**Finding a wanted formation energy among crystals of space group Cmmm**

The aim is to find, among 11 crystals of space group Cmmm, a crystal whose formation energy is -0.602 eV/atom within 0.080 eV/atom. We use AM05 in SIESTA and calculate one candidate at a time.

Earlier calculations give the mean nearest-neighbour distance for every candidate, as listed here.

| candidate | mean nearest-neighbour distance (Å) |
|---|---|
| Mg3PbSe2S2 | 2.7071 |
| SrLa | 3.7424 |
| TiSi | 2.6232 |
| ZnCd3Te4 | 2.8460 |
| AlIn3Au2 | 2.7123 |
| NbSO | 2.1744 |
| CaCd2S3 | 2.5948 |
| Cd2PbS3 | 2.6230 |
| Ca3MgF8 | 2.2601 |
| HfSi | 2.7146 |
| NbWO4 | 1.9934 |

In earlier results for crystals of space group Cmmm, a larger mean nearest-neighbour distance usually came with a higher formation energy. The search makes use of this. The first candidate is CaCd2S3, and its formation energy comes out as -0.827 eV/atom. The result is below the target. Next is Mg3PbSe2S2, with a larger mean nearest-neighbour distance of 2.7071 Å, which gives -1.104 eV/atom. This goes against the rule of thumb, since Mg3PbSe2S2 moved away from the target. The mean nearest-neighbour distance is clearly not the only factor, and the search goes on. Since the value is too low, we move to ZnCd3Te4, which has a larger mean nearest-neighbour distance (2.8460 Å). The result is -0.177 eV/atom. A straight line through the last two results puts the target at a mean nearest-neighbour distance of about 2.7823 Å. Of the crystals left, HfSi comes nearest, at 2.7146 Å, and gives -0.575 eV/atom. This crystal meets the target of -0.602 eV/atom, so the search stops after four runs.